## Band gap of SrLuCuS3 (Cmcm) as a function of biaxial strain in the (001) plane

The aim is to set the biaxial strain in the (001) plane so that SrLuCuS3 (Cmcm) reaches a band gap of 1.26 eV, to within 0.01 eV. Calculations with PBEsol in SIESTA are used for this. The structures were relaxed beforehand with r2SCAN. The available settings are -1.5, 0, +1.5 and +3 %. No others can be run.

At 0 %, the starting point, the value is 1.20 eV.

That is too low. A second point is needed to see the trend. At +1.5 % the value is 1.26 eV. This meets the target of 1.26 eV. We stop here.